PBEsol calculations in GPAW 26.7.0 are used to find at which biaxial strain in the (0001) plane the volume per atom of Si9Ge2C (P3m1) equals 18.736 Å³, within 0.040 Å³. The accessible settings are limited to -0.8, 0, +0.8 and +1.6 %, and no intermediate values can be run.

Starting at 0 %, the result is 18.958 Å³. At this stage the value is too high. Given that stretching a crystal usually gives it more volume, -0.8 % is the setting to try next, and it gives 18.714 Å³. The search is complete, since this value is within the tolerance. By interpolation, the setting for exactly 18.736 Å³ is about -0.728 %.